### Which share of Ga replaced by Al gives ZnGa4CdO8 (C2/m) the formation energy we want

At what share of Ga replaced by Al does the formation energy of ZnGa4CdO8 (C2/m) come to −2.11 eV/atom (within 0.04 eV/atom)? To find out, we ran PBE calculations in Quantum ESPRESSO. Runs can only be done at the following settings: 0, 25, 50, 75 and 100 %.

The first result, at 50 %, is −1.94 eV/atom. The value is too high, but one run does not show the direction. We try 0 % next and get −1.58 eV/atom. A linear estimate from the last two runs gives about 74 %. The nearest setting we can use is 75 %, and it gives −2.13 eV/atom. That lands within the tolerance, so we are done after three runs.